# Adjustment of biaxial strain in its plane to set the ionisation energy of GaSe (single layer)

The aim was to find the biaxial strain in its plane at which the ionisation energy of GaSe (single layer) reached 5.980 eV, within 0.005 eV. This was answered with r2SCAN calculations in VASP 6.6.1. Runs were possible only at the following settings: 0, +0.75, +1.5 and +2.25 %.

The run at 0 % came first and gave 6.045 eV.

After the first run at an extreme setting gave a value that was too high, the search was limited to settings on one side. The result for +1.5 % was 5.981 eV.

With this the target was reached within the tolerance. The search took two runs in total.